### The volume per atom of TiO2 (P4_2/mnm) as a function of strain along [001] under uniaxial stress

The question is this. At which strain along [001] under uniaxial stress does the volume per atom of TiO2 (P4_2/mnm) reach 10.621 Å³, within 0.004 Å³? We answer it with calculations using PET-OMat-S in UPET 0.3.1. Runs can only be made at -2.4, -1.6, -0.8 and 0 %.

The search begins at 0 %, and this run gives 10.703 Å³.

Here the result is too high. Since stretching a crystal usually gives it more volume, we can tell where to look rather than guess. The next run uses -0.8 %, and it yields 10.677 Å³.

A straight line through the last two runs reaches the target at about -2.52 %. The nearest available setting is -2.4 %, which gives 10.618 Å³.

This meets the target of 10.621 Å³ within the tolerance. The search took three runs.